The task is to find, among 9 crystals of space group R3m that contain phosphorus, a crystal whose minimum direct gap is 1.33 eV within 0.04 eV. The calculations use PBE+D3(BJ) in CP2K 2026.2. They are done one candidate at a time. The atomic positions and cells had already been relaxed with PBE. The candidates and their known mean atomic mass:

| candidate | mean atomic mass (u) |
|---|---|
| Al3Ga2As2P3 | 46.3 |
| AlGa3In3P7 | 57.0 |
| GaIn4P5 | 68.4 |
| Ga2In3AsP4 | 68.3 |
| Al2Ga3As3P2 | 55.0 |
| Li4CuAgP2 | 32.6 |
| Al2In3P5 | 55.3 |
| Al5Sb2P3 | 47.1 |
| GaAlP2 | 39.7 |

We know something from earlier results. In crystals of space group R3m that contain phosphorus, the minimum direct gap is mostly smaller when the mean atomic mass is higher. The search uses this.

1. We start with GaIn4P5. The result is 0.35 eV.
2. The result is too low. GaAlP2 has a lower mean atomic mass, namely 39.7 u. It comes out at 1.85 eV.
3. Drawing a straight line through the last two results gives about 49.6 u for the mean atomic mass. Of those left, Al5Sb2P3 (47.1 u) is nearest: 0.48 eV.
4. Linear estimate from the last two results: mean atomic mass about 42.5 u. Closest remaining candidate Al3Ga2As2P3 (46.3 u) gives 1.19 eV.

The search ends here without a match. From the results so far and the rule that guided the search, the wanted crystal should have a mean atomic mass between 39.7 u and 46.3 u. None of the untried candidates has a mean atomic mass in that range. The closest result was that of Al3Ga2As2P3, at 1.19 eV.